Calculations with r2SCAN in VASP were made, one candidate at a time, to find which of 13 crystals with the rock-salt structure reached a maximum zone-centre phonon frequency without LO shift of 395.62 cm⁻¹, within 10.00 cm⁻¹. The bulk modulus of each candidate was already known from earlier calculations and is listed below.

| candidate | bulk modulus (GPa) |
|---|---|
| ScP | 102.4 |
| TaN | 351.7 |
| BaSe | 38.4 |
| ScSb | 70.5 |
| TiC | 264.2 |
| BaO | 75.0 |
| SnBi | 51.4 |
| ScAs | 91.5 |
| ThSe | 107.0 |
| SnAs | 72.6 |
| ScN | 212.7 |
| YSe | 85.0 |
| EuTe | 35.9 |

In selecting candidates, I relied on the trend found earlier for crystals with the rock-salt structure: those with a higher bulk modulus mostly showed a higher maximum zone-centre phonon frequency without LO shift.

Starting with EuTe, the maximum zone-centre phonon frequency without LO shift was found to be 112.39 cm⁻¹.

The value fell short of the target, and ScN, whose bulk modulus of 212.7 GPa was higher, was calculated next. It gave 305.97 cm⁻¹.

Based on a linear estimate from the last two results, the target corresponded to a bulk modulus of about 294.6 GPa. Next came TiC, the nearest remaining candidate (264.2 GPa), which gave 509.78 cm⁻¹.

The closest value obtained was 305.97 cm⁻¹, for ScN. The results up to that point, read together with the rule used to choose candidates, indicated that the wanted crystal would have a bulk modulus between 212.7 GPa and 264.2 GPa. Because no remaining candidate had a bulk modulus within that range, the search was concluded after three runs without a match.